We determine the pressure at which the volume per atom of TaBrN (Cmmm) reaches 17.160 Å³ within 0.100 Å³, using SevenNet-0 calculations in SevenNet 0.13.0. Calculations are available only at the following settings: 0, 4, 8 and 16 GPa.

The search starts at 4 GPa, giving 16.366 Å³. The result so far is too low. Given that pressure lowers the volume per atom, 0 GPa is chosen next and yields 17.102 Å³. This lies within the tolerance, and the search ends.